Sought is the crystal among 9 crystals that contain gallium with a shear modulus of 26.7 GPa, within 2.0 GPa. The shear modulus is calculated one candidate at a time with PET-MAD-S 1.6 in UPET. Values of mean nearest-neighbour distance already calculated for the candidates are collected in the following table.

```
candidate           mean nearest-neighbour distance (Å)
AlGaAsN (Pc)                                      2.021
MgGa2GeN4 (Pmm2)                                  1.883
AlGa3InSb5 (R3m)                                  2.674
Al2Ga3As3N2 (Imm2)                                2.100
Ga2InAsP2 (P3m1)                                  2.427
Ga2PN (P3m1)                                      2.066
ScGa6InN8 (P-42m)                                 1.980
AlGa3In2Sb6 (Cm)                                  2.688
Al2Ga2InAs5 (Cm)                                  2.469
```

The choice is guided by a trend seen in earlier results for crystals that contain gallium: as the mean nearest-neighbour distance rises, the shear modulus mostly falls.

First, Al2Ga3As3N2 is calculated. Its shear modulus is 57.9 GPa. Since the value is too high, Al2Ga2InAs5 is calculated next for its larger mean nearest-neighbour distance of 2.469 Å. The result is 37.1 GPa. From a straight line through the two latest results, a mean nearest-neighbour distance of about 2.653 Å is expected. Of the remaining crystals, AlGa3InSb5 (2.674 Å) is nearest, giving 25.7 GPa. The crystal sought is thus identified after three runs.